This entry searches 13 crystals of four elements for a minimum direct gap of 2.4 eV, allowing a deviation of 0.1 eV. Each candidate is calculated separately with r2SCAN in VASP 6.6.1.

The table below gives, for each candidate, the formation energy obtained in earlier calculations.

```
candidate    structure  formation energy (eV/atom)
TiCu2HgS4        I-42m                     -0.7228
K2LiSbI6         Fm-3m                     -1.1862
CaHf2PbO6        I-42m                     -3.2691
GaIn5As3P3        P3m1                     -0.3681
Na2TaNbO6        Fm-3m                     -2.8350
TiSi2GeO8           Pm                     -2.7210
LaLuTa2O8           P2                     -3.5689
Al2GaBSb4           Cm                     -0.0005
Sc2AlInO6        P-6m2                     -3.1282
Lu2TaNbO8           P2                     -3.5138
Ge3Sn2Te4Se         Cm                     -0.1363
AlInTl2Se4       I-42m                     -0.7795
ScGaCu2O4         Imm2                     -2.0413
```

Within crystals of four elements, earlier calculations show that a smaller minimum direct gap mostly accompanies a higher formation energy. Candidates are chosen with this in mind. For Sc2AlInO6, the first candidate, the calculation yields 3.3 eV. The value lies above the target. The search therefore turns to ScGaCu2O4, whose formation energy of -2.0413 eV/atom is higher, and obtains 1.8 eV. A straight line through the last two results places the target at a formation energy of about -2.4761 eV/atom. Of the remaining candidates, TiSi2GeO8 comes nearest (-2.7210 eV/atom), and it gives 1.8 eV. As the result falls short of the target, the next candidate should have a lower formation energy. Na2TaNbO6, with -2.8350 eV/atom, gives 2.4 eV. This crystal therefore meets the requirement, and the search ends.